**Matching a desired density of states near the Fermi level within crystals that contain tungsten**

This search goes through 11 crystals that contain tungsten to find a density of states near the Fermi level of 0.420 states/eV per atom within 0.010 states/eV per atom. The calculations use PBE in CP2K 2026.2, one candidate at a time.

Earlier calculations provide the volume per atom for every candidate. The following table collects these values.

| candidate | structure | volume per atom (Å³) |
|---|---|---|
| W3Mo | R-3m | 15.96 |
| AgWO3 | cubic perovskite | 12.01 |
| Al3Ru2W3 | Pmm2 | 14.89 |
| VW2Si6 | Fmmm | 13.42 |
| TiWSi4 | F222 | 13.83 |
| HfTiWN3 | P3m1 | 10.43 |
| NbW2SiGe5 | Cm | 15.63 |
| TaRuW | P3m1 | 16.22 |
| W4Mo | C2/m | 15.98 |
| AlW2N3 | P-6m2 | 10.00 |
| WMoC2 | P-6m2 | 10.47 |

For crystals that contain tungsten, earlier results link the volume per atom to the density of states near the Fermi level. Those with a larger volume per atom mostly have a higher density of states near the Fermi level. The search makes use of this trend. Candidate 1 is AgWO3. Its density of states near the Fermi level is 0.229 states/eV per atom. The result is below the target. A larger volume per atom is chosen next: TiWSi4, with 13.83 Å³, which gives 0.328 states/eV per atom. The last two results, joined by a straight line, point to a volume per atom of about 15.52 Å³. NbW2SiGe5 is nearest among those left (15.63 Å³) and gives 0.328 states/eV per atom. The value lies below the target. The next choice is TaRuW, with a larger volume per atom of 16.22 Å³. It gives 0.969 states/eV per atom. A straight line through the last two results puts the target at a volume per atom of about 15.71 Å³. Of the remaining candidates, W3Mo comes nearest, with 15.96 Å³. It gives 0.487 states/eV per atom. By the search rule and the results so far, the wanted crystal should have a volume per atom from 15.63 Å³ to 15.96 Å³. Among the untried candidates, none has a volume per atom in this range. The search therefore ends here. The closest result is 0.487 states/eV per atom, obtained for W3Mo.